The candidates are 8 crystals of space group Immm. The goal is a band gap of 1.4 eV, within 0.1 eV. Each candidate is calculated separately with TM in VASP. Earlier calculations give the formation energy for every candidate. They are listed below.

| candidate | formation energy (eV/atom) |
|---|---|
| ScGa2N3 | -0.7526 |
| NiCuAu2Sn2 | -0.1469 |
| SiGe2SnO8 | -2.0039 |
| ScAl2N3 | -1.4550 |
| Hf2SiSnO8 | -2.8762 |
| ScIn2N3 | -0.5770 |
| NiCuAg2Sn2 | -0.0223 |
| IrW3O8 | -1.5652 |

In earlier results for crystals of space group Immm, the formation energy and the band gap mostly move in opposite directions. Candidates with a higher formation energy are therefore expected to have a smaller band gap. This guides the choice.

Candidate one is NiCuAg2Sn2. It yields 0.0 eV.

Since the value is too low, the next crystal needs a lower formation energy. ScAl2N3 has a formation energy of -1.4550 eV/atom. Its calculated value is 1.4 eV.

This is the crystal the search was looking for. It was found after two runs.